This entry tracks a search for the strain along [001] under uniaxial stress that brings the mean nearest-neighbour distance of Sc2GeTe2Se2 (Imm2) to 2.681 Å, within 0.002 Å, using PET-OMAD-S calculations in UPET 0.3.1. Bear in mind that we can only look at -3.6, -2.4, -1.2 and 0 %, since those are the settings for which runs can be done here.

Starting from -2.4 %, the first result is 2.666 Å. The value so far is too low. Since stretching a crystal usually moves its atoms apart, the next setting to try is 0 %, which gives 2.695 Å. A straight-line estimate through the last two runs lands at about -1.2 %. Since -1.2 % is the nearest available setting, that was run next, giving 2.682 Å. The search is finished: the result lies within the tolerance, reached in three runs.